### Finding the biaxial strain in the (10-10) plane that gives BaAg2S2 (P-3m1) a chosen band gap

Using PBEsol in FLEUR MaX-R8.1, we search for the biaxial strain in the (10-10) plane at which the band gap of BaAg2S2 (P-3m1) comes to 0.684 eV, allowing a deviation of 0.009 eV. Our calculations admit no settings other than -3, -1.5, 0, +1.5 and +3 %.

We start the search at 0 %, which gives 0.840 eV.

The value exceeds the target, and one point alone gives no direction. We therefore run at +1.5 % and find 0.762 eV.

The last two runs, joined by a straight line, point to roughly +3.0 %. We choose +3 %, the nearest available setting, and find 0.683 eV.

With this value inside the tolerance, the search stops. It takes three runs in all.